# Target density in crystals that contain arsenic

We search 15 crystals that contain arsenic for a density of 4.1 g/cm³, within 0.2 g/cm³. One candidate is calculated at a time, with PBE+D3(BJ) in GPAW. Known mean atomic mass of each candidate:

| candidate | structure | mean atomic mass (u) |
|---|---|---|
| Cd2AsBr | R3m | 94.91 |
| InB3AsN3 | Pmm2 | 33.02 |
| AlGa2As3 | P3m1 | 65.20 |
| CaZnAsI | P3m1 | 76.82 |
| Bi4AsSe4Br | C2/m | 130.66 |
| As2Te2S | C2/m | 87.42 |
| Bi3As3Te4Se2 | P3m1 | 126.67 |
| GaAlAs2 | P-4m2 | 61.64 |
| AlAsSe2S2 | P-4 | 53.99 |
| As4TeSeO4 | C2/m | 57.03 |
| PtAs2 | CdI2 type | 114.97 |
| As2TeC2 | P-3m1 | 60.29 |
| As4Se3S3 | Cm | 63.28 |
| BiAsTeSe2 | R3m | 113.89 |
| W4As3Te2Br3 | Pm | 121.25 |

The search relies on a rule for crystals that contain arsenic. From earlier results, those with a higher mean atomic mass mostly show a higher density.

The search begins with Bi4AsSe4Br, which gives 7.6 g/cm³.

Too high. We pick a candidate with a lower mean atomic mass, As2Te2S (87.42 u). The result is 5.9 g/cm³.

By a straight line through the last two points, the target lies at a mean atomic mass near 41.64 u. We pick InB3AsN3, with 33.02 u. It gives 3.0 g/cm³.

A straight line through the last two results points to a mean atomic mass of about 53.65 u. So AlAsSe2S2, with 53.99 u, is next. This gives 3.5 g/cm³.

A linear estimate from the last two results gives a mean atomic mass of about 79.15 u. The closest remaining candidate is CaZnAsI, at 76.82 u. The result is 4.1 g/cm³.

This crystal is the match. The search took five runs.